**Search over biaxial strain in the (010) plane for a given band gap of HfSnO4 (Cmmm)**

For HfSnO4 (Cmmm), we look for the biaxial strain in the (010) plane at which the band gap equals 4.25 eV within a tolerance of 0.03 eV. The answer is found by running HSE06@PBE calculations in GPAW at several settings. Structural relaxation was done in a separate, earlier step with PBEsol, and the values here were computed on the resulting structures. Runs can be carried out at -0.8, 0, +0.8 and +1.6 % and at no other settings.

Starting at +1.6 %, the value obtained is 3.85 eV. The search began at one end of the settings, where the result turned out too low. Only one direction was left open after that, and the following run, at +0.8 %, gave 4.02 eV.

According to a linear estimate based on the last two runs, the target is reached at about −0.28 %. The nearest available setting is 0 %, where the result is 4.18 eV. The previous step was in the right direction but too small. A run further on, at −0.8 %, returns 4.34 eV. Although the target of 4.25 eV lies between the results of −0.8 % and 0 %, which are neighbours among the available settings, neither result is within the tolerance, so no setting was found. Of the two, 0 % is closer, at 4.18 eV, and a straight line through both results reaches the target near −0.35 %.

The following table records each of the runs described above, kept in the order in which they were made.

| strain (%) | band gap (eV) |
|---|---|
| 1.6 | 3.85 |
| 0.8 | 4.02 |
| 0 | 4.18 |
| −0.8 | 4.34 |